### Finding the biaxial strain in its plane at which GeSe (single layer) has the desired minimum direct gap

The question is at which biaxial strain in its plane the minimum direct gap of GeSe (single layer) reaches 2.524 eV, within 0.004 eV. I answered it with PBE calculations in Quantum ESPRESSO 7.5. Only -1, -0.5, 0, +0.5 and +1 % are available as settings for the runs.

The first run is at 0 % and gives 2.490 eV.

The value is below the target. With a single point the direction is unknown, so I tried +1 % next, which gives 2.450 eV.

The straight line through the two most recent points crosses the target at about -0.85 %. Running at -1 %, the nearest option, gives 2.531 eV.

With the target between the values at -1 % and 0 %, the next setting is -0.5 %. The result there is 2.511 eV.

There is no setting between -1 % and -0.5 %, and the target of 2.524 eV sits between their results without either being within the tolerance. The closest is -1 %, giving 2.531 eV. A linear estimate for the target is about -0.82 %.